We ask at which biaxial strain in the (010) plane the density of Sn8Te3Se3S2 (Pmm2) reaches 5.790 g/cm³, within 0.020 g/cm³, and answer this with PBE calculations in VASP. Runs are available at -2, -1, 0, +1 and +2 % and at no other settings.

Beginning at 0 %, we find 5.710 g/cm³. The value so far is too low. Since stretching a crystal usually lowers its density, the next run moved to -1 %, which gave 5.790 g/cm³. This meets the target of 5.790 g/cm³ within the tolerance, which concludes the search.